### On the share of Ag replaced by Na required for a given longitudinal speed of sound in AgCl (rock salt)

The question addressed here is what share of Ag replaced by Na gives AgCl (rock salt) a longitudinal speed of sound of 3.46 km/s, allowing a deviation of 0.05 km/s. It is answered by calculations with PET-OMAD-S in UPET. Only the following settings can be computed: 0, 25, 50 and 100 %.

At 25 %, the initial calculation yields 3.56 km/s. The value is too high. To establish which way to move, a further run is made at 100 %, with the result 4.56 km/s. Since the last change was in the wrong direction, 0 % is tried instead and yields 3.30 km/s. The results for 0 % and 25 %, which are neighbours among the available settings, lie on opposite sides of 3.46 km/s, and neither is within the tolerance. The closest result is that of 25 %, namely 3.56 km/s. Drawing a straight line between the two results, the target is met at about 15 %.